Which of 15 sodium vacancies reaches a defect formation energy of 1.64 eV, to within 0.10 eV? Candidates are calculated in turn with SevenNet-0 in SevenNet.

Earlier calculations give the outward shift of the neighbours of each candidate, listed in the table below.

| candidate | crystal structure | defect | mean outward shift of neighbours (Å) |
|---|---|---|---|
| NaCd3 | Fm-3m | Na vacancy, cell of 31 atoms | −0.379 |
| NaScO2 | R-3m | Na vacancy, cell of 27 atoms | 0.068 |
| NaRhO2 | R-3m | Na vacancy, cell of 27 atoms | 0.064 |
| NaS2 | I-42d | Na vacancy (4-fold site), cell of 23 atoms | 0.113 |
| NaLaSeO | R3m | Na vacancy, cell of 27 atoms | 0.051 |
| Na4AuPd3Pb4 | C222 | Na vacancy, cell of 23 atoms | −0.061 |
| Na5ReO6 | C2/m | Na vacancy (site 1 of 3), cell of 35 atoms | 0.069 |
| Na6GeSe | P-6m2 | Na vacancy (9-fold site), cell of 23 atoms | −0.291 |
| Na6CuAuO4 | Cmmm | Na vacancy (site 3 of 4), cell of 47 atoms | 0.150 |
| Na2NbBiO6 | R3 | Na vacancy (site 1 of 2), cell of 29 atoms | 0.089 |
| NaAlO2 | R-3m | Na vacancy, +1.2% biaxial strain in the (0001) plane, cell of 27 atoms | 0.046 |
| NaCrSeS | R3m | Na vacancy, cell of 27 atoms | 0.005 |
| Na4Li2MnCl8 | I4/mmm | Na vacancy, cell of 29 atoms | 0.014 |
| Na5AgF6 | P2/m | Na vacancy (site 3 of 3), cell of 23 atoms | 0.132 |
| Na2LiF3 | P-3m1 | Na vacancy, cell of 23 atoms | 0.133 |

Among sodium vacancies, a larger outward shift of the neighbours mostly goes with a higher defect formation energy, according to earlier results. The search uses this trend to pick the next candidate. Calculation starts with the Na vacancy in NaLaSeO, whose defect formation energy comes out at 1.93 eV. With the result above the target, the search moves to a smaller outward shift of the neighbours and takes the Na vacancy in Na4Li2MnCl8 (0.014 Å), which gives 2.93 eV. The step to the Na vacancy in Na4Li2MnCl8 led away from the target, against the rule of thumb, so the outward shift of the neighbours cannot be the whole story. The search carries on. The next candidate, the Na vacancy in Na4AuPd3Pb4, has a smaller outward shift of the neighbours of −0.061 Å, chosen because the last result was too high. Its result is 0.66 eV. Joining the last two points by a straight line gives about −0.029 Å as the outward shift of the neighbours for the target. Among those left, the Na vacancy in NaCrSeS at 0.005 Å is nearest, with a result of 1.66 eV. The search therefore ends here, with this crystal as the one sought.